Target: a Young's modulus of 197.61 GPa, tolerance 2.00 GPa, among 9 crystals that contain iron. The calculations use PET-OMat-S in UPET and treat one candidate at a time. Earlier calculations supply the volumes per atom listed here for all candidates.

```json
[
  {"candidate": "HfTaFe4 (P6_3mc)", "volume per atom (Å³)": 13.48},
  {"candidate": "Fe2NiPt (C2/m)", "volume per atom (Å³)": 12.69},
  {"candidate": "FeRu2Pb (Heusler)", "volume per atom (Å³)": 15.88},
  {"candidate": "Fe3Co2 (I4/mmm)", "volume per atom (Å³)": 11.51},
  {"candidate": "ScFe3B2 (P6/mmm)", "volume per atom (Å³)": 10.59},
  {"candidate": "FePdPt2 (P4/mmm)", "volume per atom (Å³)": 14.80},
  {"candidate": "Fe2CoNiB4 (Pmc2_1)", "volume per atom (Å³)": 7.90},
  {"candidate": "Mn2Fe2N (Cmmm)", "volume per atom (Å³)": 10.35},
  {"candidate": "AlFe2Co3 (P4/mmm)", "volume per atom (Å³)": 11.58}
]
```

In crystals that contain iron, a larger volume per atom usually comes with a lower Young's modulus, according to earlier results. The search relies on this.

1. For Fe2CoNiB4, the first candidate, the calculation gives 366.88 GPa.
2. That is too high, so the next candidate has a larger volume per atom: FePdPt2, at 14.80 Å³. It gives 197.19 GPa.

This crystal is the one the search looks for, and the search ends after two runs.